Among 10 crystals that contain vanadium, one is sought whose volume per atom equals 22.274 Å³ to within 0.300 Å³. Candidates are calculated one by one with rev-vdW-DF2 in VASP 6.6.1.

Listed below is the mean atomic mass, already available, for each candidate.

```
candidate	mean atomic mass (u)
VS6N2 (R3)	30.1
VWSeS3 (P3m1)	68.3
HfV3Si4 (Pm)	55.5
HfVPtSe6 (P3m1)	99.8
Ti2VTe2S4 (C2/m)	58.9
VFeN2Cl2 (P-6m2)	34.3
VWS4 (Cm)	60.5
V2InN (P6_3/mmc)	57.7
VReTe2S2 (P-6m2)	92.7
Zr2HfVSe8 (P3m1)	87.0
```

Previous results for crystals that contain vanadium relate the two properties. Those with a higher mean atomic mass mostly have a larger volume per atom, and this directs the choice.

1. Starting with VWSeS3, the result is 18.117 Å³.
2. A value below the target calls for a higher mean atomic mass. The choice is VReTe2S2, whose mean atomic mass is 92.7 u, and its result is 21.319 Å³.
3. The value lies below the target. Next comes HfVPtSe6, which has a higher mean atomic mass, namely 99.8 u, and gives 22.159 Å³.

The result matches the target of 22.274 Å³ within the tolerance. This crystal is the one looked for.